Search over biaxial strain in the (001) plane for a target density of ZrHfTi2S8 (Cmm2)

Calculations with GFN1-xTB in tblite 0.8.0 are used to find the biaxial strain in the (001) plane at which the density of ZrHfTi2S8 (Cmm2) comes to 4.271 g/cm³, within 0.007 g/cm³. The choice of setting is confined to -1, 0, +1 and +2 %, as runs cannot be performed anywhere else.

A first run was made at 0 %, giving 4.229 g/cm³. It is known that stretching a crystal usually lowers its density. As the current value is too low, -1 % is chosen for the next run, and a value of 4.275 g/cm³ is obtained.

As the target is reached within the tolerance, the search is stopped. Two runs were made in all. From interpolation between the runs, exactly 4.271 g/cm³ is estimated to occur at about -0.91 %.